This section finds, by PBEsol calculations in VASP 6.6.1, the biaxial strain in the (100) plane at which the volume per atom of BaTiO3 (P4mm) comes within 0.03 Å³ of 12.91 Å³. Calculations are available only at -1.5, -0.75, 0, +0.75 and +1.5 %.

Run 1: -0.75 %, result 12.53 Å³. The result is too low. The next setting, 0 %, was taken on the side indicated by the fact that stretching a crystal usually gives it more volume. It gave 12.66 Å³.

The straight line through the previous two results meets the target at roughly +1.44 %, so the next run is at +1.5 %, the closest setting available. It gives 12.91 Å³. The deviation from the target 12.91 Å³ is within the tolerance, so the search stops here.